At what strain along [0001] under uniaxial stress does Si3Sn (R3m) arrive at a maximum zone-centre phonon frequency without LO shift of 469.3 cm⁻¹, give or take 2.0 cm⁻¹? The search below answers this with RPBE calculations in SIESTA. Runs are available at -3, -1.5, 0, +1.5 and +3 % and at no other settings.

At 0 %, the opening run comes out at 460.1 cm⁻¹.

This result is below the target, and one run alone cannot show which way the setting should move, so the next run is made at +1.5 %, giving 447.1 cm⁻¹.

A linear estimate from the last two runs points to roughly -1.1 %, so the next run uses the nearest available setting, -1.5 %, and yields 468.3 cm⁻¹.

This is within the tolerance of the target value, so no further runs are needed.